**Setting biaxial strain in the (010) plane so that SiGe7 (Cm) has the wanted in-plane stress**

Which biaxial strain in the (010) plane gives SiGe7 (Cm) an in-plane stress of −1.8 GPa, within 0.4 GPa? Each run is an r2SCAN calculation in GPAW. Runs are limited to -2, -1, +1 and +2 %.

At +1 % the calculation gives 1.8 GPa. The last result is too high, and more stretching needs more tensile stress. The next run therefore uses −2 % and gives −3.9 GPa. Drawing a straight line through the last two results gives about −0.9 %. −1 % is the nearest setting and yields −1.9 GPa. That lies close enough to the target of −1.8 GPa, and the search stops here after three runs.